The aim is to find the pressure for which W2Te3Se (P3m1) has a minimum optical phonon frequency of 31.58 cm⁻¹, to within 0.50 cm⁻¹. Calculations with PBE+D3(BJ), carried out in the unnamed plane-wave code, serve this purpose. For this purpose, computations are limited to the values 0, 1.5, 3 and 4.5 GPa.

At 0 GPa, the first run produces a value of 27.92 cm⁻¹.

Because the initial run employed an extreme setting and its result fell short of the target, the search can continue in one direction only. The setting 3 GPa is taken next and yields 35.22 cm⁻¹.

A straight line through the last two runs reaches the target at about 1.5 GPa. The nearest available setting is 1.5 GPa, which gives 31.93 cm⁻¹.

With this result the target of 31.58 cm⁻¹ is met within the tolerance, and the search is complete.

The table that follows lists each run in the order in which it was made.

| pressure (GPa) | min. optical phonon at Γ (cm⁻¹) |
|---|---|
| 0 | 27.92 |
| 3 | 35.22 |
| 1.5 | 31.93 |